Which of the films that contain sodium has the ionisation energy I want?

My aim was a crystal with an ionisation energy of 4.199 eV, within 0.100 eV, chosen from 15 films that contain sodium. I calculated each candidate's ionisation energy in turn with PBE in SIESTA 5.4.2. I used crystal structures that had already been relaxed with PBEsol.

I started from earlier calculations, which provide the band gap of every candidate, as listed below.

```json
[
  {"candidate": "NaNbO3(11-20)", "crystal structure": "R3c", "film": "5.5 Å", "band gap (eV)": 3.3},
  {"candidate": "NaLaS2(110)", "crystal structure": "I4_1/amd", "film": "4.1 Å", "band gap (eV)": 3.0},
  {"candidate": "Na4SnS4(001)", "crystal structure": "P-42_1c", "film": "3.5 Å", "band gap (eV)": 2.3},
  {"candidate": "NaLi2Sc3N3Cl3(010)", "crystal structure": "Cm", "film": "15.0 Å", "band gap (eV)": 3.0},
  {"candidate": "Na2Li2TeSe(11-20)", "crystal structure": "R3m", "film": "9.4 Å", "band gap (eV)": 2.4},
  {"candidate": "NaMgF3(100)", "crystal structure": "Pnma", "film": "11.0 Å", "band gap (eV)": 6.0},
  {"candidate": "NaS(11-20)", "crystal structure": "P6_3/mmc", "film": "8.9 Å", "band gap (eV)": 1.5},
  {"candidate": "NaVO3(001)", "crystal structure": "C2/c", "film": "5.5 Å", "band gap (eV)": 3.3},
  {"candidate": "NaSi2(001)", "crystal structure": "P4_132", "film": "6.4 Å", "band gap (eV)": 0.2},
  {"candidate": "Na2Li3Br5(001)", "crystal structure": "–", "film": "14 Å, Na at the surface", "band gap (eV)": 5.2},
  {"candidate": "Na3AlP2(001)", "crystal structure": "Ibam", "film": "4.5 Å", "band gap (eV)": 0.9},
  {"candidate": "Na3Li3I2Cl4(110)", "crystal structure": "P2/m", "film": "6.9 Å", "band gap (eV)": 4.3},
  {"candidate": "Na2PbO2(010)", "crystal structure": "P2_12_12_1", "film": "13.5 Å", "band gap (eV)": 2.2},
  {"candidate": "Na2CdSnS4(001)", "crystal structure": "I-42m", "film": "13.1 Å", "band gap (eV)": 0.7},
  {"candidate": "KNa2SbS4(001)", "crystal structure": "I-42m", "film": "11.7 Å", "band gap (eV)": 2.2}
]
```

For films that contain sodium, earlier results show a clear tendency: a larger band gap mostly comes with a higher ionisation energy. I let this guide the choice.

1. I started with NaLaS2(110), which gives 4.723 eV.
2. That is too high, so next comes a crystal with a smaller band gap: Na2Li2TeSe(11-20), with 2.4 eV. It gives 4.262 eV.

That meets the target of 4.199 eV, so this crystal is the one.